# Setting the mean nearest-neighbour distance of Ca2ZnO3 (Immm) with the biaxial strain in the (001) plane: a worked example

Our task concerns Ca2ZnO3 (Immm). We look for the biaxial strain in the (001) plane at which its mean nearest-neighbour distance is 2.277 Å, within 0.001 Å. The calculations use PET-OMat-S and run in UPET 0.3.1. Only the following settings can be chosen for a run: 0, +1.2, +2.4 and +3.6 %.

We begin at 0 %. The first run gives 2.269 Å. The current value is too low. Here the physics helps, since stretching a crystal usually moves its atoms apart. The next setting is therefore +1.2 %. It gives 2.277 Å. This is within the tolerance. So the search stops here.